The target is a density of 7.40 g/cm³ for In (I4/mmm), within 0.03 g/cm³. The setting to vary is pressure. Each run uses r2SCAN in VASP. The settings at which a calculation may be performed are restricted to 0, 1, 2 and 4 GPa.

Start at 0 GPa. The result is 7.24 g/cm³. So far the result was too low. It is known that pressure raises the density. That pointed to 2 GPa as the next setting. The run gave 7.57 g/cm³. A straight line through the last two runs reaches the target at about 1.0 GPa. The nearest available setting is 1 GPa. It gives 7.41 g/cm³. The target is met within the tolerance. That ends the search after three runs.